Problem: find the biaxial strain in the (0001) plane for which the calculated mean nearest-neighbour distance of BaSi2 (CdI2 type) lies within 0.003 Å of 2.667 Å. Method: r2SCAN, in the unnamed plane-wave code. Only the following settings are available for runs: -4.5, -3, -1.5 and 0 %.

A first calculation at 0 % yields 2.733 Å. Here stretching a crystal usually moves its atoms apart. With the value so far too high, that places the next run at -3 %, and the result there is 2.687 Å. From a straight line through the last two points we estimate -4.3 %. The closest setting available is -4.5 %, giving 2.667 Å. The value falls within the tolerance, so no further runs are needed. In all, the search took three runs.